The task is to find which of 10 crystals of space group R3 that contain oxygen has an elastic constant C11 of 341 GPa, within 9 GPa. We calculate the elastic constant C11 one candidate at a time with MACE-MPA-0 in MACE. The following table gives the mean nearest-neighbour distance of the candidates, taken from earlier calculations.

```
candidate       mean nearest-neighbour distance (Å)
AlGa2InO6                                      1.95
NaLiIr2O6                                      1.99
Mg2Zn2Ge3SnO12                                 1.95
RbLiBi2O6                                      2.19
ZnPbBi2O6                                      2.16
LaSc3O6                                        2.11
CsLiBi2O6                                      2.21
AlGa3O6                                        1.92
Mn2CoSnO6                                      2.00
KLiBi2O6                                       2.18
```

The choice draws on earlier results for crystals of space group R3 that contain oxygen: where the mean nearest-neighbour distance is larger, the elastic constant C11 is mostly lower. First, AlGa3O6 yields 381 GPa. Above target. Next comes AlGa2InO6, with a larger mean nearest-neighbour distance (1.95 Å), and the result is 335 GPa. That value meets the target, which identifies this crystal and ends the search.